Target: a density of 8.0 g/cm³ for Ni2SiGe (Pmm2), within 0.4 g/cm³, to be reached by adjusting the share of Ni replaced by Ir. Runs use r2SCAN in the unnamed plane-wave code. The settings open to us are limited to 0, 25, 50, 75 and 100 %.

Starting at 25 %: 9.2 g/cm³.

That is too high, and one run does not show which way to go, so a second run is made at 0 %. It gives 7.4 g/cm³.

Search ends without a match. 8.0 g/cm³ lies between the results of the neighbours 0 % and 25 %, yet both miss the tolerance. 0 % comes closest at 7.4 g/cm³, and linear interpolation puts the target near 8 %.